# Screening crystals of space group I-4 for a given band gap

Using VASP with PBE, we calculate the band gap of one candidate at a time until one of the 8 crystals of space group I-4 comes within 0.2 eV of 5.4 eV. The structures used here had already been relaxed with another method, PBEsol.

The mean atomic mass of all candidates is known beforehand and is given in the table.

| candidate | mean atomic mass (u) |
|---|---|
| Ga2CdTe4 | 108.89 |
| CsAs4F13 | 37.75 |
| LiIn2CuTe4 | 101.32 |
| ZrHfGe2O8 | 45.25 |
| ZrHf2TiO8 | 52.01 |
| ZrHf2TiS8 | 62.71 |
| CsSb4F13 | 48.16 |
| ZrHf2TiSe8 | 93.99 |

We can use what is known about crystals of space group I-4. In earlier results, those with a higher mean atomic mass mostly had a smaller band gap, and we choose the next candidate accordingly.

The search starts at ZrHfGe2O8, and the band gap we obtain is 4.1 eV. To bring the result up, we pick a crystal with a lower mean atomic mass, namely CsAs4F13 at 37.75 u. The calculation gives 5.4 eV. This crystal is the one we were looking for, since its result lies within the tolerance of the target.